Candidates: 10 crystals of space group P4/mmm that contain mercury. Wanted: a maximum zone-centre phonon frequency without LO shift of 261.6 cm⁻¹, tolerance 20.0 cm⁻¹. The maximum zone-centre phonon frequency without LO shift is computed candidate by candidate with PET-OMat-S in UPET.

Known volumes per atom from earlier calculations, listed by candidate:

```
candidate	volume per atom (Å³)
Zn2NiHg	15.94
CuHgPb2O4	17.21
CaHgSn2	26.42
Hg3SnTe2S2	26.61
Mn2HgPb	20.42
HgRu2Si	15.08
Ba2CdHgO4	21.75
Hg2TeS	25.79
Ni2HgSi	13.49
ZnAl6Hg	17.49
```

For crystals of space group P4/mmm that contain mercury, earlier results link volume per atom and maximum zone-centre phonon frequency without LO shift. A larger volume per atom mostly means a lower maximum zone-centre phonon frequency without LO shift. The next candidate is chosen on that basis.

Hg2TeS is calculated first. It gives 153.8 cm⁻¹.

The result is below the target. Mn2HgPb has a smaller volume per atom (20.42 Å³) and is tried next. It gives 131.0 cm⁻¹.

Unexpected: Mn2HgPb ends up further from the target. The volume per atom is not the whole story. The search continues. Since the result is too low, the search turns to CuHgPb2O4, whose volume per atom is smaller at 17.21 Å³. Its result is 590.0 cm⁻¹.

The result is above the target. ZnAl6Hg has a larger volume per atom (17.49 Å³) and is tried next. It gives 264.5 cm⁻¹.

This crystal fits. The search is complete after four runs.